For Ba2NbFeO6 (P4/mmm), the biaxial strain in the (110) plane is varied until the calculated volume per atom equals 12.6 Å³ within 0.1 Å³. All runs use PBEsol in VASP. Only the following settings can be evaluated: -3, -2, -1 and 0 %.

An initial run is made at 0 % and gives 13.2 Å³. At this stage the result is too high. It is known that stretching a crystal usually gives it more volume. The search therefore moves to -1 %, where the value is 13.0 Å³. Drawing a straight line through the two most recent results gives an estimate of about -3.0 %. At -3 %, the nearest setting available, the value is 12.6 Å³. This meets the tolerance, and the search is complete after three runs.